Finding the biaxial strain in the (100) plane at which Ni2PdPtO4 (C2/m) reaches a given mean nearest-neighbour distance

At what biaxial strain in the (100) plane does the mean nearest-neighbour distance of Ni2PdPtO4 (C2/m) reach 1.927 Å, to within 0.001 Å? We answer this with calculations using LDA in VASP. Only the settings -2.4, -1.2, 0, +1.2 and +2.4 % are open to calculation, so the search proceeds over this list alone.

We begin at −1.2 % and obtain 1.912 Å. So far the value is too low. Since stretching a crystal usually moves its atoms apart, the next setting should lie on the side that corrects this, and we therefore try +1.2 %, which gives 1.921 Å.

Drawing a straight line through the last two results, we expect the target near +2.8 %. We therefore run at +2.4 %, the closest setting available, and obtain 1.926 Å. This falls within the tolerance, and with it the search ends after three runs in all.

To close the exercise, the table below summarizes each run in the sequence in which it was made.

| strain (%) | mean nearest-neighbour distance (Å) |
|---|---|
| −1.2 | 1.912 |
| 1.2 | 1.921 |
| 2.4 | 1.926 |